# Selecting from crystals of space group P-6m2 that contain oxygen on the basis of density

Among 15 crystals of space group P-6m2 that contain oxygen, the aim is to find one with a density of 4.69 g/cm³, within 0.10 g/cm³, by calculating the density with LDA in VASP for one candidate after another.

Already known for each candidate is the mean atomic mass, given in the following table.

```
candidate  mean atomic mass (u)
Al2CdSnO6                 38.11
TiIn2FeO6                 42.93
LaYO3                     55.16
In2CdGeO6                 51.07
Lu2GaBiO6                 72.46
ScAlBi2O6                 58.59
NaZnCO3F                  23.91
Lu2ScGaO6                 56.06
BaSrO2                    64.24
TiMnIn2O6                 42.84
Y2ScAlO6                  34.57
TiIn2NiO6                 43.22
LaScO3                    46.37
WMoS2O2                   62.65
Y4As2O3                   61.50
```

The choice is guided by earlier results for crystals of space group P-6m2 that contain oxygen: in these, a higher mean atomic mass mostly comes with a higher density.

For ScAlBi2O6, the first candidate, the result is 7.27 g/cm³.

Next, because the value is too high, comes Al2CdSnO6, whose mean atomic mass of 38.11 u is lower. Its result is 5.31 g/cm³.

A straight line through the last two results puts the target at a mean atomic mass of about 31.63 u. Of those left, Y2ScAlO6 comes nearest (34.57 u), and it gives 4.70 g/cm³.

The crystal thus meets the target within the tolerance, and the search ended.